Picking a crystal by its effective electron mass among crystals of two elements

Here's the question. We have 10 crystals of two elements. Which one has an effective electron mass of 0.298 mₑ, within 0.010 mₑ? We calculate the effective electron mass with PBE+D3 in GPAW, one candidate at a time. Each candidate has a known minimum direct gap from earlier calculations. They are listed below.

| candidate | structure | minimum direct gap (eV) |
|---|---|---|
| Li2Se | antifluorite | 3.60 |
| SiC | zinc blende | 4.53 |
| GaSe | R3m | 0.72 |
| AuI | P4_2/ncm | 1.61 |
| K2Te | antifluorite | 2.27 |
| AlP | wurtzite | 2.40 |
| InP | wurtzite | 0.65 |
| Li2S | antifluorite | 4.44 |
| Li2Te | antifluorite | 3.35 |
| GaP | wurtzite | 1.33 |

Earlier results on crystals of two elements tell us something. Minimum direct gaps and effective electron masses mostly rise together there. A larger minimum direct gap points to a larger effective electron mass. That guides the search.

Start with Li2S. It comes out at 0.396 mₑ. Too high. So next we want a smaller minimum direct gap. That's Li2Te, at 3.35 eV. It gives 0.350 mₑ. Linear estimate: a minimum direct gap of about 2.12 eV. Closest remaining: K2Te, at 2.27 eV. Value: 0.302 mₑ. So this is the crystal we were looking for.